### Biaxial strain in the (0001) plane as a handle on the density of YGe2SbTe5 (P3m1)

The question is at which biaxial strain in the (0001) plane the density of YGe2SbTe5 (P3m1) reaches 6.163 g/cm³, within 0.010 g/cm³. I answered it with rev-vdW-DF2 calculations in VASP. The calculations can only be done at -1.5, -0.75, 0, +0.75 and +1.5 %. Any answer has to come from that set.

First run: 0 %, giving 6.054 g/cm³. The current value is too low, and stretching a crystal usually lowers its density. That makes −0.75 % the sensible next step. It gave 6.111 g/cm³. Drawing a straight line through the last two results puts the target at roughly −1.43 %. The closest available setting, −1.5 %, gives 6.168 g/cm³. That's within the tolerance, so the search is done.